Among 9 crystals of two elements, the one with a minimum direct gap of 0.62 eV is to be found, to within 0.10 eV. The candidates are calculated one at a time in GPAW 26.7.0 with PBE+D3. Before these calculations, the crystal structures had been relaxed with PBE.

Each candidate has a known mean atomic mass, and these values are listed in the following table.

```
candidate	mean atomic mass (u)
La2O3 (Ia-3)	65.2
BeSe (P4_2/mnm)	44.0
CdTe (zinc blende)	120.0
BeO (rock salt)	12.5
BeSe (zinc blende)	44.0
BeSe (wurtzite)	44.0
Ga2Te3 (Cc)	104.4
AgCl (rock salt)	71.7
AlN (P6_3/mmc)	20.5
```

Earlier results for crystals of two elements show that those with a higher mean atomic mass mostly have a smaller minimum direct gap. This is used to guide the choice of the next candidate. A value of 2.90 eV is obtained for AgCl, the first candidate. The result lies above the target. For this reason Ga2Te3 is taken next, as its mean atomic mass is higher (104.4 u). A value of 0.68 eV is obtained. With this crystal the target is reached, so no further candidates need to be calculated.